Our target is a volume per atom of 16.2 Å³, within 0.4 Å³, among 9 crystals of space group R-3m that contain germanium. Candidates are calculated one at a time with PET-MAD-S 1.6 in UPET 0.3.1.

The mean atomic mass of each candidate is already available, as the following table shows.

```
candidate,mean atomic mass (u)
TiGe,60.25
ZrTiGe2,71.09
ZnGeSe2,73.99
TiVGe2,61.02
Ge2Sn3,100.28
CaGeN2,35.18
ZnGeS2,50.53
ZnGeTe2,98.30
Ge3N2,49.18
```

Earlier results for crystals of space group R-3m that contain germanium show that those with a higher mean atomic mass mostly have a larger volume per atom, and we use this to guide the choice among them.

We begin with Ge3N2, whose volume per atom comes out at 12.8 Å³.

Being below the target, this calls for a candidate with a higher mean atomic mass. TiVGe2, at 61.02 u, gives 16.2 Å³.

The result falls within the tolerance, so this is the crystal the search was after.